Which of 16 crystals of three elements has a mean nearest-neighbour distance within 0.040 Å of 1.698 Å? Candidates are calculated one by one with PBEsol in CP2K 2026.2. For each candidate, the mean atomic mass is available in advance:

| candidate | mean atomic mass (u) |
|---|---|
| Na2CO3 (P6_3/mmc) | 17.7 |
| ZnSnO3 (R-3) | 46.4 |
| Ti3PdSi4 (Pm) | 45.3 |
| Na2AgSn (F-43m) | 68.1 |
| AlIn4P5 (Imm2) | 64.1 |
| HfNb3N4 (P-6m2) | 64.2 |
| Tl3AsS3 (R3m) | 112.0 |
| Ag2SnF6 (P-31m) | 49.8 |
| Zr3TaC4 (Pm-3m) | 62.8 |
| Ge4Te3Se (R3m) | 94.0 |
| TaCu3Se4 (P-43m) | 85.9 |
| K4CdP2 (R-3m) | 47.2 |
| AuHgPd2 (Heusler) | 152.6 |
| Y2In8Co (P4/mmm) | 105.0 |
| CdTiO3 (R-3) | 41.7 |
| ScGa2N3 (P3m1) | 37.7 |

To steer the search, the trend from earlier results for crystals of three elements is used. Where the mean atomic mass is higher, the mean nearest-neighbour distance is mostly larger as well.

The first candidate is AlIn4P5, with a mean nearest-neighbour distance of 2.483 Å. Above target. Next is Na2CO3, chosen for its lower mean atomic mass (17.7 u), with the result 1.696 Å. The result matches the target of 1.698 Å within the tolerance, so this crystal is the one sought.